**Finding a crystal with a given formation energy among crystals of space group Pmmn**

Among 12 crystals of space group Pmmn, which one has a formation energy of -2.97 eV/atom, within 0.08 eV/atom? Calculations with PBEsol in SIESTA 5.4.2 check one candidate at a time. The mean nearest-neighbour distance of every candidate is known from earlier calculations. Here they are.

| candidate | mean nearest-neighbour distance (Å) |
|---|---|
| ZrTiSi2 | 2.6102 |
| NbNi3 | 2.5005 |
| ZrTiC2 | 2.2127 |
| MgZnO2 | 2.1124 |
| HfTiGe2 | 2.6477 |
| Ta2O5 | 1.9264 |
| CdSnSbBr | 3.0313 |
| Ag3Sn | 2.9238 |
| Ni3Sb | 2.5561 |
| Ni3Mo | 2.4839 |
| TiNiSi2 | 2.3788 |
| ZrTiGe2 | 2.6507 |

We choose by mean nearest-neighbour distance. For crystals of space group Pmmn, a larger mean nearest-neighbour distance has mostly gone with a higher formation energy.

Start with ZrTiSi2. The result is -0.65 eV/atom. This is too high, so we need a smaller mean nearest-neighbour distance. Ta2O5 has 1.9264 Å. Its result is -2.97 eV/atom. This crystal matches the target. The search ends.